**Searching crystals of space group P1 for a target band gap**

The question here is which of 15 crystals of space group P1 has a band gap of 2.970 eV, within 0.100 eV. We calculate the band gap for one candidate at a time, using PBE+D3(BJ) in VASP.

The mean atomic mass is known beforehand for all candidates and is given in the following table.

```
candidate      mean atomic mass (u)
Zn4SiGe2SnN8                   41.6
SbI3Cl7F                       64.1
As5P3O12                       33.0
Ga3InSe4                       80.0
In4SeS3                        79.3
Bi6Sb2Te10SeS                 144.2
SiGe2SnO8                      35.0
NbWMo2O8                       49.7
ZrHfBr6Cl2                     82.0
Sb3As5O12                      46.6
ZnCdAsPS6                      47.6
Li4H4SeSO10                    15.1
Sb4Te3SeS2                    101.3
Nb2Br3Cl5                      60.3
SbAsP2                         64.7
```

In crystals of space group P1, as earlier results show, the band gap mostly decreases as the mean atomic mass becomes higher. This served as our guide in the search.

Our first candidate, ZnCdAsPS6, gives a band gap of 1.730 eV.

Too low, so we move to a lower mean atomic mass. The candidate Li4H4SeSO10 has 15.1 u and gives 4.246 eV.

The next candidate is chosen with a straight line through the last two results, which meets the target at a mean atomic mass of about 31.6 u. This is closest to As5P3O12 (33.0 u), which gives 3.016 eV.

That matches the target of 2.970 eV, and the search stops after three runs.